Finding the pressure that gives MnFeCo3Ni3 (P-4m2) a target volume per atom

Question: at which pressure does the volume per atom of MnFeCo3Ni3 (P-4m2) reach 10.44 Å³, within 0.03 Å³? Calculations with PBEsol in VASP answer it. The only available settings are 0, 3, 6 and 12 GPa.

The search starts at 0 GPa, which gives 10.60 Å³. Pressure lowers the volume per atom. With the current value too high, the next setting is 6 GPa, which yields 10.30 Å³. From the last two runs, a straight line points to about 3.2 GPa. Running at the nearest setting, 3 GPa, gives 10.44 Å³. With 10.44 Å³ at 3 GPa, the target is reached after three runs.